Target bulk modulus among crystals that contain indium

Which of 9 crystals that contain indium has a bulk modulus of 124.9 GPa, within 3.0 GPa? Candidates are calculated one at a time with PBEsol in the unnamed code.

The table below gives the volume per atom of each candidate. All values come from earlier calculations.

```
candidate  structure  volume per atom (Å³)
InAu2         I4/mmm                  18.8
In2SbAs         Pmm2                  31.3
In2SbAs        P-4m2                  31.3
TiIn3C3     P6_3/mmc                  15.0
AlInIr6       P4/mmm                  14.6
Y3InN          Pm-3m                  21.6
LuIn3C3     P6_3/mmc                  15.7
In6SbAsP4       C222                  27.2
InAg5          P-62m                  17.3
```

Earlier results for crystals that contain indium show that those with a larger volume per atom mostly have a lower bulk modulus. This guides the choice among the candidates.

1. The first calculation, for In6SbAsP4, gives 59.1 GPa.
2. The value lies below the target. The next choice is Y3InN, with a smaller volume per atom of 21.6 Å³. It gives 94.3 GPa.
3. The last two results, joined by a straight line, point to a volume per atom of about 16.7 Å³. InAg5 is nearest among those left (17.3 Å³) and gives 109.8 GPa.
4. This result is too low, so the next candidate should have a smaller volume per atom. It is LuIn3C3, with a volume per atom of 15.7 Å³, and gives 124.0 GPa.

This crystal meets the target within the tolerance. The search is complete.